Find the pressure for which the mean nearest-neighbour distance of TiC (rock salt) is 2.1534 Å, to within 0.0009 Å. The mean nearest-neighbour distance comes from MACE-MPA-0 calculations in MACE 0.3.16. The available settings are 0, 2.5, 5 and 7.5 GPa. There are no runs at any other setting.

First run, at 0 GPa: 2.1662 Å.

Current value: too high. The physics says that pressure usually brings the atoms closer together, so the next setting is 5 GPa, and it yields 2.1537 Å.

That is close enough to 2.1534 Å, within the tolerance, so the search ends after two runs.